The minimum direct gap of SiGe (P3m1) depends on the biaxial strain in the (0001) plane. We look for the biaxial strain in the (0001) plane that gives 1.119 eV, within 0.050 eV. For this we run LAK calculations in VASP 6.6.1. The atomic positions and cells had already been relaxed with r2SCAN. Only a fixed set of settings is available. These are 0, +1.5, +3 and +4.5 %.

A first run at +4.5 % gives 0.434 eV.

The first run was made at an extreme setting. Its result was too low. That leaves only the settings on one side. The next choice is +1.5 %, which gives 1.139 eV. The value lies within the tolerance. We stop after two runs.